How I found the biaxial strain in the (0001) plane for a chosen density in Mn2SeS (R-3m)

The question is at which biaxial strain in the (0001) plane the density of Mn2SeS (R-3m) reaches 5.37 g/cm³, within 0.01 g/cm³. I answered it with PBEsol calculations in GPAW. The only settings I can do runs at are 0, +1.5, +3 and +4.5 %.

I started at +4.5 % and got 5.12 g/cm³.

At this point the value is too low. Since stretching a crystal usually lowers its density, I moved to +1.5 %, which gave 5.28 g/cm³.

Linearly, the last two runs point to about −0.2 %. I used 0 %, the nearest available setting, which comes out at 5.37 g/cm³.

This is close enough to 5.37 g/cm³, so no further runs were needed.

To sum up, here is each run in the sequence I carried them out:

| strain (%) | density (g/cm³) |
|---|---|
| 4.5 | 5.12 |
| 1.5 | 5.28 |
| 0 | 5.37 |